Biaxial strain in the (100) plane needed for a given mean nearest-neighbour distance in Zr3Ru2WSi3 (Amm2)

Calculations with PBEsol, run in ABINIT 10.8.3, were used to find the biaxial strain in the (100) plane that brings the mean nearest-neighbour distance of Zr3Ru2WSi3 (Amm2) to 2.572 Å, allowing a deviation of 0.001 Å. For this question the available runs cover 0, +0.5, +1 and +1.5 % only.

The first run, at +0.5 %, gives 2.569 Å.

Given that stretching a crystal usually moves its atoms apart, a result that is too low calls for a move toward +1 %. The run there gives 2.572 Å.

With this the result falls inside the tolerance, so no further runs are needed.